### Locating the biaxial strain in the (0001) plane at which TiPt6Si2 (P-6) reaches a target mean nearest-neighbour distance

Search over biaxial strain in the (0001) plane for TiPt6Si2 (P-6). Goal: mean nearest-neighbour distance 2.461 Å ± 0.003 Å. Each run uses PET-OMat-S in UPET 0.3.1. The available settings are limited to -3, -2, -1 and 0 %.

First run, at -2 %: 2.478 Å. The last result was too high. Given that stretching a crystal usually moves its atoms apart, -3 % is chosen next. It yields 2.459 Å. This meets the target of 2.461 Å within tolerance, so no further runs are needed.